Which of 10 crystals that contain oxygen has a maximum atomic spin moment of 1.8 μB, within 0.1 μB? To find out, I calculated the maximum atomic spin moment of the candidates one at a time with r2SCAN+D3(BJ) in VASP.

Earlier calculations provide the volume per atom for all of the candidates, which I list here.

| candidate | volume per atom (Å³) |
|---|---|
| CuSe2O5 (C2/c) | 13.5 |
| CuSnO3 (Pmma) | 11.6 |
| MnC2O6 (P2_1/c) | 13.3 |
| CuSnH12N2O6 (P-1) | 7.5 |
| Gd2CuO4 (I4/mmm) | 12.6 |
| MoO2 (I4_1/amd) | 12.9 |
| Nd2TeO2 (P-3m1) | 20.7 |
| VClO (Pmmn) | 16.3 |
| CoO2 (CdI2 type) | 9.6 |
| CuPbH12N2O6 (P-1) | 7.8 |

To choose the next candidate, I relied on earlier results for crystals that contain oxygen: those with a larger volume per atom mostly show a larger maximum atomic spin moment.

The search began with MnC2O6, which gave 3.0 μB. That is too high, so I took a crystal with a smaller volume per atom next: CoO2, with a volume per atom of 9.6 Å³. It gave 0.7 μB. From a linear estimate through the last two results, a volume per atom of about 11.4 Å³ would be needed. The nearest candidate left was CuSnO3, at 11.6 Å³, giving 0.7 μB. To bring the value up, the next crystal needed a larger volume per atom. I took MoO2, with 12.9 Å³, and the result was 1.8 μB. This is the crystal I was looking for, so the search ends here.